The aim is to find, among 13 crystals that contain tungsten, one with a formation energy of -2.15 eV/atom within 0.04 eV/atom. Candidates are calculated one after the other with rev-vdW-DF2 in VASP 6.6.1. The volume per atom of each candidate, known from earlier calculations, is listed below.

| candidate | volume per atom (Å³) |
|---|---|
| VW3Se8 (Imm2) | 20.389 |
| PtWTe2Se2 (P3m1) | 24.150 |
| WMoO6 (Pm) | 12.729 |
| TaW2SnS8 (P3m1) | 19.291 |
| ZrWSe4 (Pmn2_1) | 22.467 |
| VWS4 (Cm) | 17.299 |
| W2Te3Se (P-3m1) | 24.178 |
| TaWMo2Se8 (Pmm2) | 20.831 |
| TaWS4 (P-6m2) | 18.645 |
| VWSeS3 (P3m1) | 18.117 |
| Nb3WTe8 (Imm2) | 26.309 |
| W2TeSe3 (P3m1) | 21.737 |
| W4Te7Se (Pm) | 24.894 |

For crystals that contain tungsten, earlier results indicate that the formation energy is mostly higher where the volume per atom is larger. The choice of candidates follows this.

We start with TaWS4, which gives -1.07 eV/atom. Above the target, the search moves to a smaller volume per atom and takes VWS4 (17.299 Å³). This gives -1.00 eV/atom. Contrary to the rule of thumb, VWS4 lies further from the target. The volume per atom alone does not decide the result, and the search goes on. Being above the target, this calls for a smaller volume per atom. WMoO6, at 12.729 Å³, gives -2.15 eV/atom. With a result inside the tolerance, this is the crystal sought, found after three runs.